### Finding a wanted formation energy among crystals that contain tantalum

My question here is which of 13 crystals that contain tantalum reaches a formation energy of -0.5521 eV/atom, with a tolerance of 0.1000 eV/atom. I answered it by calculating candidates one after another with WC in GPAW.

From earlier calculations, the mean nearest-neighbour distance of each candidate is already known. I list these values in the following table.

```
candidate,structure,mean nearest-neighbour distance (Å)
TaNbC2,P4/mmm,2.2201
TaNb,R-3m,2.8266
TaNiSi,half-Heusler,2.4350
TaWMo2P4,P-6m2,2.3677
HfTaGe2,P4/mmm,2.6429
Zr2TiTaN2,Amm2,2.1405
ScTaO4,I-4m2,1.9911
YTaO4,Cmmm,2.0228
TaAlFe2,Heusler,2.5414
Ta2WB6,R-3m,1.9605
Ta3Al,Pm-3n,2.6576
LuTaO4,I-4m2,2.0069
TaVW2,Pmmm,2.7235
```

My choice is guided by earlier results for crystals that contain tantalum, in which those with a larger mean nearest-neighbour distance mostly also show a higher formation energy.

A first calculation, for YTaO4, gives -3.1978 eV/atom.

As the value is too low, I went on to Ta3Al, whose mean nearest-neighbour distance of 2.6576 Å is larger. The calculation gives -0.1068 eV/atom.

A straight line through the last two results puts the target at a mean nearest-neighbour distance of about 2.5661 Å. Of the remaining candidates, TaAlFe2 comes nearest, at 2.5414 Å, and it gives -0.4883 eV/atom.

I stop here, since this crystal meets the target of -0.5521 eV/atom.